Matching a wanted formation energy within crystals of four elements

Candidates come from a set of 11 crystals of four elements, and PBEsol calculations in VASP give the formation energy of each in turn until one reaches −2.657 eV/atom, within 0.100 eV/atom.

The following table lists the volume per atom for each candidate, taken from earlier calculations.

```
candidate             volume per atom (Å³)
CoPdAsP (Pmm2)                      14.220
Zn4CdAu2Ir (R-3m)                   15.208
CsRbSnI6 (P4/nmm)                   42.251
Zn2GaAgS4 (I-42m)                   20.052
Y2AlInO6 (R3)                       11.941
Al2GaInSb4 (P3m1)                   30.435
KLiTa2O6 (Cmmm)                     12.341
Sr3Nb2SnO9 (P4/mmm)                 13.145
LiMgPtSn (F-43m)                    16.503
Tl2Ge2Br3Cl3 (P-4m2)                29.095
Sc2Ga3InN6 (P31m)                   12.995
```

The search draws on earlier results for crystals of four elements, which show that a larger volume per atom mostly comes with a higher formation energy. For the first candidate, Y2AlInO6, the calculation yields a formation energy of −2.990 eV/atom. The result lies below the target. We move to a larger volume per atom and take Zn4CdAu2Ir (15.208 Å³), which yields −0.122 eV/atom. From a straight line through the two latest points, the target lies at a volume per atom of about 12.320 Å³. Among the rest, KLiTa2O6 with 12.341 Å³ is closest. It returns −2.700 eV/atom. The search therefore ends with this crystal as the one sought.